### Finding the biaxial strain in the (100) plane at which Si3Ge (P-4m2) reaches a target minimum optical phonon frequency

Which biaxial strain in the (100) plane gives Si3Ge (P-4m2) a minimum optical phonon frequency of 118.4 cm⁻¹? We accept results within 0.5 cm⁻¹. The calculations use GPAW with PBE. The choice is limited to -1, 0, +1 and +2 %. A run at a setting in between is not possible.

The first setting is 0 %. It gives 122.3 cm⁻¹. This is too high. One run does not show which way to go, so we try +2 %. It gives 128.0 cm⁻¹.

We draw a straight line through the last two results. It meets the target near -1.4 %. We run at -1 %, the closest setting, and get 118.6 cm⁻¹. This is close enough to 118.4 cm⁻¹. The search ends after three runs.